The question is which of 8 crystals of three elements reaches a formation energy of -1.215 eV/atom, to within 0.080 eV/atom. Each candidate is calculated separately with PW91, using VASP. From earlier calculations, the volume per atom of every candidate is already known:

```
candidate     structure  volume per atom (Å³)
Mg2SnO4          spinel                 11.60
TiNiGe     half-Heusler                 15.19
Li3AuO            Pm-3m                 12.49
TaAlCo2          P4/mmm                 13.24
GaInS3              R3c                 20.79
WBiAs            Pmn2_1                 22.99
LaTaO4            P-4m2                 12.77
MnWF6               R-3                 16.40
```

Among crystals of three elements, a larger volume per atom mostly goes with a higher formation energy, as earlier results show. We use this to choose among the candidates.

First, TaAlCo2 is calculated. The result is a formation energy of -0.364 eV/atom.

Too high. Following the rule of thumb, we pick Li3AuO, with a smaller volume per atom of 12.49 Å³. The result is -1.265 eV/atom.

Li3AuO meets the target with -1.265 eV/atom. The search took two runs.